### Finding the share of Zn replaced by Cd that gives MgZn3O4 (Cmc2_1) a target density

This search looks for the share of Zn replaced by Cd that brings the density of MgZn3O4 (Cmc2_1) to 5.42 g/cm³ within 0.04 g/cm³, using MACE 0.3.16 with MACE-MPA-0. Only the following settings are available for runs: 0, 16.7, 66.7, 83.3 and 100 %.

Running at 16.7 % first, we obtain 4.98 g/cm³.
This is too low. To find out which way the value moves, we make a second run at 0 % and get 4.79 g/cm³.
A straight line through the last two runs reaches the target at about 55 %. The nearest available setting is 66.7 %, which gives 5.42 g/cm³.
Since the value is within the tolerance, the workflow stops at this point.